**Screening crystals of space group C2/m by band gap**

Which of 10 crystals of space group C2/m has a band gap of 2.300 eV, within 0.200 eV? I calculated the band gap for one candidate at a time, using TASK in VASP. The geometries come from a prior relaxation with r2SCAN.

The table gives the known mean atomic mass of each candidate.

| candidate | mean atomic mass (u) |
|---|---|
| BaAuO2 | 91.6 |
| FeSe4 | 74.3 |
| RuSe4 | 83.4 |
| ZrHf2NbO8 | 55.8 |
| TaCo2N3 | 56.8 |
| Sc2Al2InN5 | 32.9 |
| OsSe4 | 101.2 |
| ScInN2 | 46.9 |
| Ga2O3 | 37.5 |
| ZrHf2GeO8 | 54.1 |

In earlier results for crystals of space group C2/m, the band gap was mostly smaller where the mean atomic mass was higher. I took this as the guide for the search.

For Ga2O3, the first candidate, the result is 4.123 eV. The value is too high, so a higher mean atomic mass is needed. TaCo2N3, at 56.8 u, gives 0.000 eV. A straight line through the last two results puts the target at a mean atomic mass of about 46.0 u. Of those left, ScInN2 comes nearest (46.9 u), and it gives 2.298 eV. So this crystal is the one that was wanted, and no further candidates need to be checked.